### Density of SrSnO3 (cubic perovskite) as a function of pressure

The question addressed here is at which pressure the density of SrSnO3 (cubic perovskite) comes to 6.8 g/cm³, allowing a deviation of 0.1 g/cm³. Calculations with LDA, run in VASP, are used to answer it. Because runs are possible only at 0, 2.5, 5 and 10 GPa, any setting outside this list lies beyond what the data set can address.

A first calculation at 0 GPa returns 6.4 g/cm³.

The value so far was too low, and since pressure raises the density, the search moved to 5 GPa, which gave 6.6 g/cm³.

Drawing a straight line through the two most recent results puts the target at about 10.0 GPa. The closest setting that can be used is 10 GPa, which gives 6.8 g/cm³.

This is within the tolerance of the target, so the search ended here after three runs.